The question was which of 9 mercury-doped crystals has a substitution energy of 6.32 eV, within 0.30 eV. We calculated the substitution energy for one candidate at a time with PET-OMat-S+D3(BJ) in UPET.

From earlier calculations we had the following values of distance to the site's neighbours for the candidates.

```
candidate    crystal structure                      defect  mean distance to neighbours (Å)
Ga3InSe3S                 P3m1  Hg-doped, cell of 32 atoms                            2.593
InAlN2                    P3m1  Hg-doped, cell of 36 atoms                            2.326
AlBP2                    P-4m2  Hg-doped, cell of 32 atoms                            2.448
InAgO2                    R-3m  Hg-doped, cell of 28 atoms                            2.351
LaGaO3                    R-3c  Hg-doped, cell of 30 atoms                            2.242
SrLaAlO4                  I4mm  Hg-doped, cell of 35 atoms                            2.232
LaAuO2                P6_3/mmc  Hg-doped, cell of 32 atoms                            2.473
Na3AgO                   Pm-3m  Hg-doped, cell of 35 atoms                            3.319
Ga3InTe2Se2               P3m1  Hg-doped, cell of 32 atoms                            2.694
```

Earlier results for mercury-doped crystals showed that those with a larger distance to the site's neighbours mostly have a lower substitution energy. This guided the choice of candidates.

1. We started with Hg-doped InAgO2, which gave 4.15 eV.
2. The result fell short of the target, so we went to Hg-doped SrLaAlO4, whose distance to the site's neighbours of 2.232 Å is smaller. It gave 9.95 eV.
3. From a linear estimate through the last two results, the target lay near a distance to the site's neighbours of 2.306 Å. Of the candidates left, Hg-doped InAlN2 came closest with 2.326 Å. It gave 5.23 eV.
4. Following a straight line through the last two points, we aimed for a distance to the site's neighbours of about 2.304 Å. The nearest remaining crystal, Hg-doped LaGaO3 at 2.242 Å, gave 6.22 eV.

That matched the target of 6.32 eV, and no further crystals were checked.